## Which of the films with (010) faces has the desired electron affinity?

The task is to find, among 14 films with (010) faces, a crystal with an electron affinity of 3.458 eV, give or take 0.050 eV. Calculations with r2SCAN, carried out in VASP, are made for one candidate after another. Before these calculations, the crystal structures had been relaxed with a different method, namely PBEsol.

The band gap of every candidate is already known from earlier calculations, as the following table shows.

| candidate | crystal structure | film | band gap (eV) |
|---|---|---|---|
| SiGeN2O(010) | Cm | 8.9 Å | 2.4 |
| MgSiP2(010) | Pna2_1 | 12.1 Å | 1.9 |
| AlBAsN(010) | Cm | 6.6 Å | 1.3 |
| Ga2AsP(010) | Cm | 5.9 Å | 1.2 |
| CuAgS(010) | Cmcm | 13.5 Å | 0.4 |
| GeSnN2(010) | Ima2 | 7.7 Å | 1.5 |
| Ge3Sn(010) | P2_1/m | 6.2 Å, H-capped | 2.0 |
| Ga2HgSe2(010) | C2/m | 3.7 Å | 1.5 |
| In3SbAsP(010) | Imm2 | 10.9 Å | 0.8 |
| SnS(010) | Pnma | 6.0 Å | 0.8 |
| AlGa3As2P2(010) | Cm | 7.9 Å | 1.4 |
| Ga2In3AsP4(010) | Imm2 | 8.1 Å | 1.2 |
| Bi2Sb2Te3S3(010) | Cm | 4.1 Å | 1.7 |
| HfO2(010) | – | 8 Å, Hf at the surface | 2.3 |

In earlier results for films with (010) faces, a larger band gap has mostly been accompanied by a smaller electron affinity. We use this trend to decide which of the candidates to examine.

Our first calculation is for Ge3Sn(010), and it returns an electron affinity of 3.152 eV. Since the value lies below the target, we turn to a crystal with a smaller band gap, namely Bi2Sb2Te3S3(010) with 1.7 eV, and obtain 3.484 eV. This is within the tolerance around the target of 3.458 eV, so the crystal sought has been found.